Which thickness of a film with (010) faces gives WMoSi4 (Cmmm) a density of states near the Fermi level of 0.49 states/eV per atom, within 0.03 states/eV per atom? Runs with PBEsol in SIESTA settle it. Structures had been relaxed with PBE before these calculations. The search is limited to 3.9, 7.9, 11.8 and 15.7 Å, as runs at other settings are not possible.

At 3.9 Å the result is 1.11 states/eV per atom.

Starting at the extreme setting left a value that is too high. Every remaining setting lies on one side. The next run uses 11.8 Å and gives 0.41 states/eV per atom.

Since the target falls between 3.9 Å and 11.8 Å, a run at 7.9 Å follows. It gives 0.49 states/eV per atom.

This is within the tolerance of the target, so the search ends.